### Searching among crystals that contain cobalt for a chosen density of states near the Fermi level

Calculations with PBE in GPAW with local orbitals are made one candidate at a time, to find which of 11 crystals that contain cobalt has a density of states near the Fermi level of 0.814 states/eV per atom, within 0.020 states/eV per atom. The structures themselves come from an earlier relaxation with PBEsol. The mean atomic mass of every candidate is already known and is listed below.

```
candidate              mean atomic mass (u)
Co3Au3Sn2 (Pmm2)                      125.6
TiTaNb2Co4 (Amm2)                      81.3
CoSi (NiAs type)                       43.5
CoSb2 (Pnnm)                          100.8
MnCo (CsCl type)                       56.9
CoSi (rock salt)                       43.5
CoSi (P6_3/mmc)                        43.5
Co3Ag3Sn2 (Pmm2)                       92.2
MnCoPb (half-Heusler)                 107.0
Ta2Co5Ir (Amm2)                       106.1
FeCo (CsCl type)                       57.4
```

Guided by earlier results for crystals that contain cobalt, the search relies on the finding that those with a higher mean atomic mass mostly show a higher density of states near the Fermi level.

1. Starting with Co3Ag3Sn2, the calculation gives 1.036 states/eV per atom.
2. Too high, then. Next is FeCo, whose mean atomic mass of 57.4 u is lower, and it yields 0.815 states/eV per atom.

That matches the target of 0.814 states/eV per atom, so this crystal is the one sought.